Here it is shown how one of 15 point defects in crystals that contain hafnium can be found with a defect formation energy within 0.20 eV of 3.38 eV. Each calculation is made with PET-OMat-S in UPET 0.3.1 and covers a single candidate.

Earlier calculations have provided the outward shift of the neighbours of all candidates. They are collected in the following table.

| candidate | crystal structure | defect | mean outward shift of neighbours (Å) |
|---|---|---|---|
| Hf4Al2CN | P-3m1 | C-on-N antisite, cell of 32 atoms | 0.00 |
| HfTiTa2Si8 | Pm | Ta vacancy (site 1 of 2), cell of 23 atoms | −0.09 |
| HfMoN2 | P-6 | Mo vacancy (3-fold site), cell of 35 atoms | 0.05 |
| HfTi2CN2 | P3m1 | Ti vacancy (next to 3 C and 3 N), cell of 23 atoms | 0.08 |
| HfNbO4 | P-42_1m | Hf vacancy, cell of 23 atoms | 0.19 |
| ZrHfTaSe6 | – | Se vacancy (next to 1 Hf and 2 Zr), sheet, cell of 26 atoms | 0.35 |
| ZrHfTiN3 | P3m1 | N vacancy (next to 3 Ti and 3 Zr), cell of 23 atoms | 0.07 |
| HfFeGe | P-62m | Ge vacancy (next to 3 Fe and 6 Hf), cell of 26 atoms | −0.08 |
| HfCoNiSi2 | I-4m2 | Co vacancy, cell of 24 atoms | −0.18 |
| Hf3Si3P8 | C2 | P-on-Si antisite (4-fold site), cell of 28 atoms | −0.08 |
| Zr2HfN3 | P-3m1 | Zr-on-Hf antisite, cell of 24 atoms | 0.04 |
| HfTiN | Pmn2_1 | Ti-on-Hf antisite, cell of 24 atoms | −0.05 |
| HfTiSi3Ge | C2 | Hf-on-Ge antisite, cell of 36 atoms | 0.05 |
| HfTi3O8 | P2 | Ti vacancy (site 2 of 3), cell of 23 atoms | 0.17 |
| HfSn2Se2S4 | – | Se-on-S antisite (site 3 of 4), sheet, cell of 27 atoms | 0.01 |

The choice of candidates can be guided by earlier results for point defects in crystals that contain hafnium. In those, the defect formation energy was mostly higher when the outward shift of the neighbours was larger. The first candidate is the Mo vacancy in HfMoN2, for which a defect formation energy of 2.02 eV is obtained. This result is too low, so a crystal with a larger outward shift of the neighbours is chosen next: the Ti vacancy in HfTi2CN2, whose outward shift of the neighbours is 0.08 Å. It gives 5.35 eV. The value is too high. The next candidate is therefore the N vacancy in ZrHfTiN3, whose outward shift of the neighbours of 0.07 Å is smaller, and 3.01 eV is found for it. The search ends without a match. From the results obtained so far and the rule used to guide the search, the wanted crystal is expected to have an outward shift of the neighbours between 0.07 Å and 0.08 Å, but none of the untried candidates falls in that range. The closest result, 3.01 eV, was obtained for the N vacancy in ZrHfTiN3.